Problem: determine the uniaxial strain along z that gives BN (wurtzite) a shortest interatomic distance of 1.551 Å ± 0.002 Å. Method: PBEsol, as run in the unnamed plane-wave code. Only the settings -3, -2.4, -1.8, -1.2, -0.6 and 0 % can be computed.

We begin at 0 %, which yields 1.559 Å. So far the value is too high. It is known that stretching a crystal usually moves its atoms apart. The search therefore moves to -0.6 %, with the result 1.558 Å. The change was in the right direction but too small. Going on to -1.2 % gives 1.556 Å. The last step went in the right direction but not far enough. The next run is at -1.8 %, further on, and gives 1.548 Å. No setting meets the target. The target of 1.551 Å lies between the results for -1.8 % and -1.2 %, which are neighbouring settings, but neither result is within the tolerance. The closest is -1.8 %, with 1.548 Å. A straight line between the two results reaches 1.551 Å at about -1.58 %.

All runs described above are collected in the following table in the order of execution.

| strain (%) | shortest distance (Å) |
|---|---|
| 0 | 1.559 |
| -0.6 | 1.558 |
| -1.2 | 1.556 |
| -1.8 | 1.548 |